# The biaxial strain in the (0001) plane at which BaTiO3 (R3m) reaches a given mean nearest-neighbour distance

To find the biaxial strain in the (0001) plane at which BaTiO3 (R3m) has a mean nearest-neighbour distance of 2.065 Å (within 0.001 Å), calculations were run with vdW-DF-cx using SIESTA 5.4.2. Calculations exist at -2.4, -1.2, 0, +1.2 and +2.4 %. Settings in between were not run.

Starting at 0 %, the calculation gives 2.073 Å. Since the value is too high and the direction is not yet known, a second run is made at +2.4 %. The result is 2.065 Å. That lies close enough to the target of 2.065 Å, so no further runs are needed.